Using PBEsol in the unnamed plane-wave code, we search 10 crystals that contain silicon for one with a maximum zone-centre phonon frequency without LO shift of 1094 cm⁻¹, allowing a deviation of 30 cm⁻¹. Candidates are calculated one at a time.

We already have the mean atomic mass for all candidates, as listed below.

| candidate | mean atomic mass (u) |
|---|---|
| ZrTaSi (Ima2) | 100.1 |
| LaTaSi2O8 (I-4m2) | 42.0 |
| SiO2 (Pna2_1) | 20.0 |
| SiGe (P2_1/m) | 50.4 |
| SiSn3O8 (C2/m) | 42.7 |
| NiRuSi2 (P4mm) | 54.0 |
| TaSi (rock salt) | 104.5 |
| SiGe2PbO8 (Cmm2) | 42.4 |
| ScIrSi3 (I4mm) | 64.3 |
| Ti3Mo3Si4 (Amm2) | 54.4 |

For crystals that contain silicon, a higher mean atomic mass has mostly gone together with a lower maximum zone-centre phonon frequency without LO shift in earlier results, and this helps us decide which candidate to try.

1. For NiRuSi2, the first candidate, the calculated maximum zone-centre phonon frequency without LO shift is 411 cm⁻¹.
2. The value falls short of the target, so we go to a lower mean atomic mass. For SiO2 (Pna2_1) (mean atomic mass 20.0 u), the result is 1175 cm⁻¹.
3. That is too high. Moving to a higher mean atomic mass, we take SiGe2PbO8, whose mean atomic mass is 42.4 u. Its result is 805 cm⁻¹.
4. That is too low. Moving to a lower mean atomic mass, we take LaTaSi2O8, whose mean atomic mass is 42.0 u. Its result is 1029 cm⁻¹.

The search ends without finding the crystal. As the rule guiding the search and the results so far suggest, its mean atomic mass should be between 20.0 u and 42.0 u. No candidate that has not yet been tried lies in this interval. Of the crystals computed, LaTaSi2O8 gave the closest value, 1029 cm⁻¹.